The aim here is to find the pressure at which the volume per atom of AlInSbP (Pmm2) equals 26.76 Å³ to within 0.04 Å³. The calculations use PET-MAD-S 1.6 as implemented in UPET. Calculations are available only at 0, 0.5, 1 and 2 GPa.

The initial run is made at 0 GPa and gives 27.23 Å³. It is known that pressure lowers the volume per atom. Given a result that is too high, the search continued with 0.5 GPa, which gave 27.00 Å³. A straight line through the previous two results crosses the target at about 1.02 GPa. Taking the nearest available setting, 1 GPa, yields 26.78 Å³. The search ends at 1 GPa with a value of 26.78 Å³, which lies within the tolerance.